Which crystal, of 16 crystals that contain oxygen, reaches a volume per atom of 15.42 Å³, within 0.60 Å³? Candidates are calculated singly with PET-MAD-S 1.6 in UPET.

Each candidate's mean atomic mass, known beforehand, is given below.

```
candidate             mean atomic mass (u)
CaPbSb4O12 (P-31m)                   51.46
Sc2AlBiO6 (R3)                       42.19
ZrTeO (P-4m2)                        78.27
TiGe2SnO8 (Cmm2)                     36.65
ScIn2Cu3O6 (C2/m)                    46.77
Ba2CdGe2O7 (P-42_1m)                 53.69
NaAlO2 (Fd-3m)                       20.49
Ba3Ti2O7 (Fmm2)                      51.64
HfO2 (P4_2/nmc)                      70.16
YGaO3 (C2/m)                         41.33
Ba2IrO4 (I4/mmm)                     75.84
ZrHfTi2O8 (C222)                     41.12
HfSn3O8 (Pmmm)                       55.22
BaAgO2 (P4/mmm)                      69.30
Ba2Bi2Se3O2 (C2/m)                  106.84
Ti2SiGeO8 (Immm)                     27.04
```

Earlier results for crystals that contain oxygen suggest that a higher mean atomic mass usually comes with a larger volume per atom. The search uses this.

For HfSn3O8, the first candidate, the volume per atom comes out as 12.20 Å³. Below the target. HfO2 has a higher mean atomic mass, 70.16 u, and gives 11.12 Å³. The result of HfO2 is further from the target, not closer. So more than the mean atomic mass is at work. The search goes on. Since the value is too low, ZrTeO is tried next for its higher mean atomic mass of 78.27 u. It gives 24.50 Å³. Linear estimate: a mean atomic mass of about 72.77 u. Nearest remaining candidate: Ba2IrO4, at 75.84 u. Result: 15.33 Å³. This is the crystal that was looked for, so the search ends.